### Searching crystals of three elements for a crystal with a given longitudinal speed of sound

We calculate the longitudinal speed of sound of 10 crystals of three elements one by one with PET-OMAD-S in UPET 0.3.1 until one reaches 7.403 km/s within 0.200 km/s. We already know the mean atomic mass of all candidates, as the following table shows.

\begin{tabular}{lrr}
\hline
candidate & structure & mean atomic mass (u) \\
\hline
NaCoO2 & R-3m & 28.5 \\
ZrTiC2 & P4/mmm & 40.8 \\
NbV4Si3 & I4/mcm & 47.6 \\
Sc6AlN7 & R-3m & 28.2 \\
Ba2SbCl & R-3m & 108.0 \\
W2SiC & P-6m2 & 101.9 \\
Ta2NbC3 & Immm & 81.8 \\
Cd8Se5S3 & P2/m & 86.9 \\
Li2CuSb & P6\_3/mmc & 49.8 \\
B3PN2 & I-4m2 & 15.2 \\
\hline
\end{tabular}

The search relies on earlier results for crystals of three elements, in which a higher mean atomic mass mostly comes with a lower longitudinal speed of sound.

The search begins with Sc6AlN7. Its longitudinal speed of sound is 9.640 km/s. Too high. We therefore turn to NbV4Si3, whose mean atomic mass is higher at 47.6 u, and obtain 7.391 km/s. This crystal meets the criterion, and the search closes.